Finding the biaxial strain in its plane that gives GeBi2Te4 (single layer) a chosen minimum direct gap

The task is to find the biaxial strain in its plane at which GeBi2Te4 (single layer) has a minimum direct gap of 0.612 eV, within 0.010 eV. The calculations use PBEsol in GPAW 26.7.0. The available settings are limited to -0.5, 0, +0.5 and +1 %.

At 0 %, the first calculation gives 0.667 eV. The value is above the target. With one point the direction is unknown. A second run at -0.5 % gives 0.693 eV. A straight line through the last two runs reaches the target near +1.06 %. The nearest available setting is +1 %, which gives 0.588 eV. By a straight line through the last two results, the target lies at about +0.66 %. The nearest setting available is +0.5 %. There the result is 0.640 eV. Neither +0.5 % nor +1 % gives a result within the tolerance. They are neighbours, and 0.612 eV lies between their results. The nearest is +1 %, with 0.588 eV. A straight line between the two reaches the target at about +0.77 %.